The aim of this part of the work was to locate the biaxial strain in the (001) plane for which the density of La2MnCoSi2 (P-4m2) equals 6.089 g/cm³ within a tolerance of 0.005 g/cm³. The calculations were carried out with PBE in Quantum ESPRESSO. Since runs are possible only at -1, 0, +1 and +2 %, the answer is restricted to these values.

We began at -1 %, where the calculation yields 6.117 g/cm³. It is known that stretching a crystal usually lowers its density. As the current result was too high, this pointed to 0 % as the next setting, and the run there gave 6.091 g/cm³. The result is thus within the tolerance, and the search concluded after two runs in total.